This search looked for the biaxial strain in the (001) plane that gave ZrHfO4 (P-4m2) a volume per atom of 11.709 Å³, within 0.040 Å³. The volume per atom was calculated with PET-OMat-S+D3(BJ), using UPET. We were able to run the calculations at 0, +1.5, +3 and +4.5 % and at no other settings.

The first run, at 0 %, gave 11.165 Å³. At this point the value was too low. From physics, stretching a crystal usually gives it more volume. Following this, +3 % was run next and gave 11.715 Å³. This was within the tolerance of the target, so the search ended. From an interpolation between the runs, exactly 11.709 Å³ would be reached at about +2.97 %.